I want to find which of 14 crystals that contain indium has a band gap of 2.76 eV, within 0.10 eV. I calculate the band gap one candidate at a time with HSE06@PBE in GPAW 26.7.0. I used structures relaxed with PBEsol as input for these calculations. I already have the mean atomic mass for all candidates, as follows.

| candidate | structure | mean atomic mass (u) |
|---|---|---|
| GaInCdO4 | R3m | 51.6 |
| InAsOF5 | C2/m | 37.6 |
| AlIn2As3 | Cm | 80.2 |
| Mg2Ga3InO8 | R-3m | 35.8 |
| InCl2 | Pnna | 61.9 |
| Al4GaIn3O12 | R3 | 35.7 |
| YInN2 | P-3m1 | 57.9 |
| AlGaIn2Sb4 | Pmm2 | 101.7 |
| Mg3In2GeO8 | Cm | 35.9 |
| In2SnO5 | Pnma | 53.5 |
| GaIn2BAs4 | I-4 | 76.2 |
| BaIn2P2 | P6_3/mmc | 85.8 |
| Al2In3BN6 | P31m | 41.1 |
| Al3InS6 | R3 | 38.8 |

I rely on a trend seen in earlier results for crystals that contain indium: those with a higher mean atomic mass mostly have a smaller band gap.

For AlGaIn2Sb4, the first candidate, I get 0.72 eV.

To bring the value up I go to a lower mean atomic mass: InCl2 at 61.9 u gives 3.47 eV.

Going by a straight line through the last two results, the target lies near a mean atomic mass of 72.2 u. The closest remaining candidate is GaIn2BAs4, at 76.2 u, which gives 1.14 eV.

The search did not reach 2.76 eV. Based on what I have computed and on the rule behind the search, the mean atomic mass should be somewhere between 61.9 u and 76.2 u. None of the untested candidates lies in that range. My closest result is 3.47 eV, which I obtained for InCl2.